At which strain along [001] under uniaxial stress does the band gap of GeSnSe2S2 (Pm) come to 1.35 eV, within 0.01 eV? We determine this with B3LYP in VASP. The crystal structures come from an earlier relaxation with PBE+D3(BJ). The available settings are 0, +0.8, +1.6 and +2.4 %, and no others.

Our first run uses 0 % and returns 1.37 eV. A first result above the target at the outermost setting leaves only one direction open. The search therefore turns to +0.8 % and finds 1.35 eV. With this value inside the tolerance, no further run is needed.